Using PET-OMAD-S+D3(BJ) in UPET, we look for the biaxial strain in the (001) plane that brings the density of BiSb6AsSe12 (Pm) to 6.677 g/cm³, within 0.005 g/cm³. What we have to work with is a fixed set of settings, namely -1, -0.5, 0, +0.5 and +1 %.

We start at +0.5 %, which gives 6.593 g/cm³. What we have so far is too low. Physics helps here: stretching a crystal usually lowers its density. Following that, the next setting is -0.5 %, and it gives 6.647 g/cm³. The linear estimate from the last two runs is about -1.06 %. We take -1 %, as close as we can get, which gives 6.676 g/cm³. This lands close enough to 6.677 g/cm³, so we are done after three runs.